YAlO3 (R-3): density controlled by biaxial strain in the (0001) plane

The aim was to find the biaxial strain in the (0001) plane for which the density of YAlO3 (R-3) equals 4.761 g/cm³ within 0.005 g/cm³. All runs used PET-OMAD-S in UPET. Calculations are available only at the following settings: 0, +0.5, +1 and +1.5 %.

An initial calculation at 0 % yields 4.860 g/cm³. Because stretching a crystal usually lowers its density, a value that is too high indicates on which side the target lies. The next run was therefore made at +1 % and yielded 4.791 g/cm³.

A linear estimate from the last two results places the target near +1.43 %. At the closest available setting, +1.5 %, we obtain 4.759 g/cm³. With the target of 4.761 g/cm³ reproduced within the tolerance, the search is complete.